**Finding the pressure that gives CsSrBr3 (P1) a desired band gap**

Suppose we need the band gap of CsSrBr3 (P1) to be 4.56 eV, within 0.02 eV. Calculations with PBE in GPAW tell us which pressure achieves this. Calculations are available only at the following settings: 0, 1, 2 and 4 GPa.

The first run, at 0 GPa, gives 4.18 eV. The opening run was placed at the edge of the range of settings. Its result fell short of the target, which leaves only the settings on one side to explore. Moving to 2 GPa gives 4.40 eV. The last two runs, joined by a straight line, suggest about 3.5 GPa. We therefore try 4 GPa, the nearest available setting, which gives 4.55 eV. Since this agrees with 4.56 eV within the tolerance, the search is complete after three runs.

For reference, all of the runs discussed so far are collected in the following table in the order in which they were made.

```
pressure (GPa)  band gap (eV)
0                        4.18
2                        4.40
4                        4.55
```